We look for a crystal among 8 crystals of three elements whose effective hole mass is 1.046 mₑ, to within 0.060 mₑ. Each candidate is calculated in turn, using RPBE in SIESTA 5.4.2. The geometries used here come from an earlier relaxation with PBEsol. The table below gives the band gap of each candidate, taken from earlier calculations.

```
candidate  structure  band gap (eV)
Cd3Se2S         Imm2          1.052
Ga5SbP4          I-4          1.510
SrHfO3      P6_3/mmc          3.795
AlGa5P6           Pm          1.707
Ge3CO8            C2          3.551
In2AsP            Pm          0.368
LuAlO3         P-3m1          3.220
HfSi3O8           P3          5.569
```

Earlier results for crystals of three elements show that those with a larger band gap mostly have a larger effective hole mass. This trend guides the choice of candidates.

Candidate one is Ge3CO8. Its calculated effective hole mass is 3.073 mₑ.

Too high, so we move to a smaller band gap. The candidate is In2AsP, at 0.368 eV. The calculation yields 0.080 mₑ.

From a linear estimate through the last two points, the target lies at a band gap of about 1.395 eV. Ga5SbP4, at 1.510 eV, comes closest and returns 0.198 mₑ.

The result falls short of the target. So we choose LuAlO3, whose band gap is larger at 3.220 eV. Its result is 1.010 mₑ.

This matches the target of 1.046 mₑ within the tolerance. It is the crystal that was sought.